**Finding the biaxial strain in the (0001) plane that gives BN (P6_3/mmc) the wanted in-plane stress**

We want the biaxial strain in the (0001) plane that brings the in-plane stress of BN (P6_3/mmc) to 4.681 GPa, allowing 1.000 GPa either way. Calculations with rev-vdW-DF2 in VASP 6.6.1 settle this. The workflow supports runs at -1, -0.5, +0.5 and +1 % and at no other settings.

The starting point is -1 %, with a result of -11.379 GPa.

With the value too low at this point, the physics helps: more stretching needs more tensile stress. Following that, the next setting is +0.5 %, which gave 5.275 GPa. That is within the tolerance, so the search stops here.